### Tuning the lattice parameter c of InAgSe2 (I-42d) by varying the pressure

Goal: the pressure at which InAgSe2 (I-42d) has a lattice parameter c of 11.43 Å, within 0.02 Å. Calculations with PBE+D4 in CP2K 2026.2. Runs are possible only at 0, 1.5, 3 and 6 GPa.

Run 1, at 0 GPa, gives 11.92 Å. Because pressure usually shortens the lattice parameters and the current value is too high, 3 GPa is tried next. It gives 11.68 Å.

By a linear estimate the target lies at about 6.1 GPa. Next run at 6 GPa, the nearest setting: 11.43 Å. This lies within tolerance. No further runs are needed.